# Which of the crystals of four elements has the effective hole mass we need

To find which of 12 crystals of four elements has an effective hole mass within 0.040 mₑ of 0.723 mₑ, I calculated the candidates in turn with PBEsol, using Quantum ESPRESSO 7.5. From earlier calculations, the band gap of each candidate is already known:

| candidate | structure | band gap (eV) |
|---|---|---|
| MgZn4CdO6 | R3 | 0.9 |
| ZnAlPS | R3m | 2.0 |
| CuCSN | R3m | 2.1 |
| YAl2InN4 | P3m1 | 1.3 |
| Al2Ga3InN6 | R3 | 2.0 |
| Sc2AlGa3N6 | Cm | 2.4 |
| BaLiTeF | P4/nmm | 2.5 |
| Rb2KInF6 | Fm-3m | 5.4 |
| AlGaIn2O6 | R-3 | 1.9 |
| Al3GaIn2P6 | P31m | 1.4 |
| BeCdSeS | Pmm2 | 1.5 |
| Sc2AlIn3N6 | Pmm2 | 0.9 |

I chose with one rule in mind: for crystals of four elements, earlier results show the band gap and the effective hole mass mostly rise together, so a larger band gap points to a larger effective hole mass.

For Sc2AlIn3N6, my first calculation, I got 0.478 mₑ. As the last result was too low, the search moved to a larger band gap and took Al3GaIn2P6 (1.4 eV), giving 0.300 mₑ. With Al3GaIn2P6 I ended up further from the target, which the rule of thumb didn't predict. Other factors besides band gap must matter. I kept going. As the last result was too low, the search moved to a larger band gap and took Sc2AlGa3N6 (2.4 eV), giving 0.749 mₑ. So this one fits, and I did not need to look further.